**Setting the mean nearest-neighbour distance of RuO2 (rutile) through adjustment of the thickness of a film with (001) faces**

The aim is to find the thickness of a film with (001) faces at which the mean nearest-neighbour distance of RuO2 (rutile) reaches 1.855 Å, to within 0.002 Å. This is answered with PBEsol calculations in VASP 6.6.1. Calculations can be run only at the following settings: 6.2, 7.7, 9.3 and 10.8 Å.

The search begins at 7.7 Å, where the value is 1.880 Å. This is above the target, and a single run does not show which way to move, so a second run is made at 10.8 Å. It gives 1.895 Å. The step took the value away from the target, and so 6.2 Å, on the other side, is tried next. It gives 1.855 Å. The result is within tolerance, which concludes the search.

All runs discussed in this section are collected in the table below, in chronological order.

| thickness (Å) | mean nearest-neighbour distance (Å) |
|---|---|
| 7.7 | 1.880 |
| 10.8 | 1.895 |
| 6.2 | 1.855 |